The aim is to find the thickness of a film with (11-20) faces at which the net spin moment per atom of FeNi (R-3m) equals 1.73 μB, within a tolerance of 0.01 μB. The calculations use PBE in GPAW. The set of settings at which calculations were possible is limited to 3.8, 5, 6.3 and 7.6 Å.

The first calculation, at 5 Å, gives 1.75 μB. The result exceeds the target, but one run alone does not show which way to move. A second run at 7.6 Å gives 1.71 μB. The target falls between the values found at 5 Å and 7.6 Å. An intermediate setting, 6.3 Å, is chosen next and gives 1.73 μB. Since this agrees with the target of 1.73 μB to within the tolerance, the search concludes after three runs.

The complete sequence of runs is given in the table that follows, beginning with the earliest.

```
thickness (Å),net moment per atom (μB)
5,1.75
7.6,1.71
6.3,1.73
```